**The density of states near the Fermi level of crystals that contain aluminium and the search for a given value**

I searched 9 crystals that contain aluminium for a density of states near the Fermi level of 0.291 states/eV per atom, allowing 0.030 states/eV per atom. The calculations were made with LDA (VWN) in FLEUR, one candidate after another. All structures had first been relaxed with r2SCAN, and the calculations were made on those. For all candidates the mean atomic mass was already available, as follows:

| candidate | structure | mean atomic mass (u) |
|---|---|---|
| LiAl3 | Cu3Au type | 22 |
| Al2NiRu | Heusler | 53 |
| Al4W5 | P-3m1 | 114 |
| Ti2TaAlW4 | P4/mmm | 130 |
| Nb2AlCu | Pmmm | 69 |
| Al3Rh | Cu3Au type | 46 |
| Al3Ir | R-3m | 68 |
| Nb6AlPb | Pm-3 | 99 |
| AlRe3 | Cmcm | 146 |

In earlier results for crystals that contain aluminium, the mean atomic masses and densities of states near the Fermi level mostly rise together, a higher mean atomic mass going with a higher density of states near the Fermi level. I used this when choosing among the candidates. Starting with Al2NiRu, I obtained a density of states near the Fermi level of 0.406 states/eV per atom. The result being too high, the next candidate was Al3Rh, which has a lower mean atomic mass (46 u). It gave 0.306 states/eV per atom. That result identifies the crystal I was looking for, and no further candidates were examined.